Which biaxial strain in the (001) plane brings the density of AlInAsP (Pmm2) to 4.346 g/cm³, within 0.006 g/cm³? Calculations with PBEsol, carried out in GPAW, settle this. The available runs are limited to -1.5, -0.75, 0, +0.75 and +1.5 %.

We begin at 0 %. The result is 4.287 g/cm³. At this stage the value is too low. Because stretching a crystal usually lowers its density, the search moves to -0.75 %. The result is 4.316 g/cm³. A straight line through the last two runs reaches the target at about -1.53 %. The nearest available setting is -1.5 %, and it gives 4.347 g/cm³. With this result the target is met within the tolerance. In total the search took three runs.

The table below lists all runs described above in the order in which they were made.

```
strain (%)  density (g/cm³)
0                     4.287
-0.75                 4.316
-1.5                  4.347
```